**Biaxial strain in the (100) plane as a control parameter for the minimum direct gap of NbBr4 (C2/m)**

The aim here is to find the biaxial strain in the (100) plane at which the minimum direct gap of NbBr4 (C2/m) equals 1.035 eV to within 0.004 eV. The calculations use r2SCAN+D3(BJ) as implemented in VASP 6.6.1. Calculations are available only at 0, +1.5, +3 and +4.5 %.

The search starts at +1.5 %, where the result is 1.064 eV. This is too high, and a single run does not show which direction lowers it, so a second run is made at +4.5 %. It gives 1.010 eV. A straight line through the last two runs reaches the target at about +3.1 %. The nearest available setting is +3 %, which gives 1.035 eV. This satisfies the tolerance around the target 1.035 eV, and the search concludes after three runs.